# Tuning the minimum direct gap of CsKMgSe2 (P-4m2) by pressure

We seek the pressure that brings the minimum direct gap of CsKMgSe2 (P-4m2) to 1.88 eV. The tolerance is 0.02 eV. Calculations use LDA in FLEUR. We used structures relaxed with r2SCAN. Calculations are available only at 0, 1.5, 3 and 4.5 GPa.

The search begins at 0 GPa, with a result of 1.50 eV.

The search began at an end of the available settings. That result falls short of the target. The next candidate is 3 GPa, on the only side left. It yields 1.88 eV.

It matches the target of 1.88 eV within the tolerance. No further runs are needed.